Thickness of a film with (100) faces as a control on the minimum direct gap of BaAl2Te4 (I422)

Using PBE+D4 in VASP 6.6.1, we look for the thickness of a film with (100) faces that brings the minimum direct gap of BaAl2Te4 (I422) to 2.146 eV, allowing a tolerance of 0.020 eV. The structures used here had previously been relaxed with PBEsol. Calculations are available only at the following settings: 4.2, 8.5, 12.7 and 16.9 Å.

The search opens with a run at 8.5 Å, which gives 2.070 eV. As the result is too low and the direction of change is not yet known, a second calculation at 16.9 Å follows, giving 1.697 eV. The direction of that step was wrong. Trying 4.2 Å on the other side instead, the result is 2.149 eV. With the result now inside the tolerance, the search ends. It required three runs in all.